My goal was to find, among 11 films with (010) faces, one whose density of states near the Fermi level comes to 0.47 states/eV per atom within 0.03 states/eV per atom. I ran PBE calculations in VASP 6.6.1 for one candidate at a time.

Here is the mean nearest-neighbour distance for each candidate, taken from earlier calculations:

```
candidate        crystal structure                    film  mean nearest-neighbour distance (Å)
ZrHfCo4Si4(010)               C2/m                   5.6 Å                               2.3346
TaNbSi2(010)                  Amm2                   4.9 Å                               2.5890
CoNiGe2(010)                Pmc2_1                  11.9 Å                               2.3315
Pt3Te2Se4(010)                C2/m                   3.9 Å                               2.4815
BeAl2Ni3(010)                 Cmmm                  18.0 Å                               2.3561
CoNiSi2(010)                Pmc2_1                  11.7 Å                               2.2569
Ni2SiGe(010)                Pmn2_1                   5.4 Å                               2.3548
AlMo3(010)                    Immm                   4.4 Å                               2.6088
TaNbMo2(010)                     –  9 Å, Nb at the surface                               2.7341
HfVO4(010)                    Cmmm                   6.7 Å                               1.9185
TaNb2Mo(010)                     –  9 Å, Ta at the surface                               2.7788
```

I chose with one rule in mind: for films with (010) faces, earlier results show the mean nearest-neighbour distance and the density of states near the Fermi level mostly rise together, so a larger mean nearest-neighbour distance points to a higher density of states near the Fermi level.

I started with CoNiGe2(010), whose density of states near the Fermi level came out at 0.40 states/eV per atom. Too low. Next I took BeAl2Ni3(010), whose mean nearest-neighbour distance is larger (2.3561 Å), and got 0.48 states/eV per atom. So this one fits, and I did not need to look further.